We ask at which biaxial strain in the (100) plane the strain normal to the plane of ScAlO3 (Cm) reaches -0.89 %, within 0.30 %. Rigid-ion Morse calculations in LAMMPS 22 Jul 2025 answer this. Calculations are available only at -1.5, -0.75, +0.75 and +1.5 %.

At -1.5 %, the result is 2.59 %. Because a crystal that is stretched in a plane usually gets thinner across it, a result that is too high points to +0.75 %. That setting gives -0.95 %. This meets the target of -0.89 %: at +0.75 %, the value is -0.95 %. The search took two runs.